Finding the share of Ti replaced by Ge that gives TiO2 (P6_3/mmc) the wanted lattice parameter c

The question is simple to state: what share of Ti replaced by Ge gives TiO2 (P6_3/mmc) a lattice parameter c of 9.327 Å, to within 0.020 Å? Calculations with rigid-ion Morse in LAMMPS provide the answer. I can only run the calculation at the following settings: 0, 25, 50, 75 and 100 %.

At 100 % the calculation gives 9.155 Å. The first run sat at one end of the available settings and fell short. That leaves me settings on one side only. The next is 75 %, and it gives 9.249 Å. The linear estimate from the last two runs puts the target at about 54 %. The nearest setting I can use is 50 %, and there I get 9.330 Å. That is close enough to the target of 9.327 Å, and I stop after three runs.